Finding a crystal with a set formation energy among crystals of space group P-4m2 that contain molybdenum

This part of the report searches 16 crystals of space group P-4m2 that contain molybdenum for one with a formation energy of −0.291 eV/atom, within 0.040 eV/atom, and the formation energy of each candidate is calculated in turn with PBEsol in Quantum ESPRESSO 7.5.

The table below lists the known mean atomic mass of all the candidates.

```
candidate,mean atomic mass (u)
Li12CrMoN8,15.60
TiCo3Ir3Mo,112.16
TiCo3Rh3Mo,78.67
TiV3Mo8,80.69
MoSiC2,37.01
Li12WMoN8,21.60
HfMoC2,74.62
Re2WMo5,129.50
TiCo3Pt3Mo,113.23
TiCo3Ru3Mo,77.98
Mo8N5,64.43
Hf2TiMoO8,52.40
Li12MoTeN8,19.04
Li12ReMoN8,21.70
W7Mo,172.85
Al2W5Mo,133.64
```

Previous results for crystals of space group P-4m2 that contain molybdenum reveal a tendency for a higher mean atomic mass to accompany a higher formation energy, and the candidates were chosen with this in mind.

The search begins with Re2WMo5, for which the calculation gives 0.008 eV/atom.

As this is too high, a crystal with a lower mean atomic mass was needed, so TiCo3Ir3Mo (mean atomic mass of 112.16 u) came next and gave −0.334 eV/atom.

From a linear estimate based on the last two results, the target lies at a mean atomic mass of about 114.34 u. I therefore chose TiCo3Pt3Mo, the nearest remaining candidate with 113.23 u, which gives −0.328 eV/atom.

As this falls within the allowed deviation from −0.291 eV/atom, this crystal is the one that was sought, and the search stopped here.